## Searching crystals that contain boron for a target volume per atom

Which of 11 crystals that contain boron has a volume per atom of 9.774 Å³, within 0.500 Å³? This is found by calculations with GFN1-xTB in tblite, one candidate at a time. The mean atomic mass is already known for each candidate. It is listed below.

| candidate | mean atomic mass (u) |
|---|---|
| PdB3P3 (Amm2) | 33.1 |
| B5As2P2N (R3m) | 28.0 |
| AlB5As3N3 (Cm) | 29.0 |
| B3AsP2 (Pmm2) | 28.2 |
| B5P2N3 (R3m) | 15.8 |
| B6As2PN3 (P31m) | 24.0 |
| AlGa2BAs4 (Pm) | 59.6 |
| AlB3P4 (P-43m) | 22.9 |
| B6PN5 (P-62m) | 13.8 |
| AlGa3BAs5 (R3m) | 62.2 |
| B4SbN3 (P3m1) | 25.9 |

Earlier results for crystals that contain boron show that those with a higher mean atomic mass mostly have a larger volume per atom. This is used to guide the choice. The search begins with AlGa2BAs4. It gives 20.319 Å³. The result is too high. A lower mean atomic mass is therefore sought. B6As2PN3 is chosen (24.0 u), and it gives 9.493 Å³. The crystal sought has therefore been found.